### Locating the strain along [0001] under uniaxial stress at which NiPt (WC type) attains a given volume per atom

The aim was to find the strain along [0001] under uniaxial stress for which NiPt (WC type) has a volume per atom of 12.87 Å³, to a tolerance of 0.01 Å³. Calculations were carried out with LDA in VASP 6.6.1. Runs are available at 0, +1.2, +2.4 and +3.6 % and at no other settings.

We began at 0 %, which yielded 12.80 Å³.

The current result was too low, and given that stretching a crystal usually gives it more volume, the appropriate next setting was +2.4 %. This run returned 12.93 Å³.

From a linear estimate through the last two runs, the target should be reached at roughly +1.3 %. At +1.2 %, the closest accessible setting, the value was 12.87 Å³.

The search therefore converged at +1.2 %, with 12.87 Å³, after three runs.

The runs set out above are listed again below, in the order in which they were completed.

\begin{tabular}{lr}
\hline
strain (\%) & volume per atom (Å³) \\
\hline
0 & 12.80 \\
2.4 & 12.93 \\
1.2 & 12.87 \\
\hline
\end{tabular}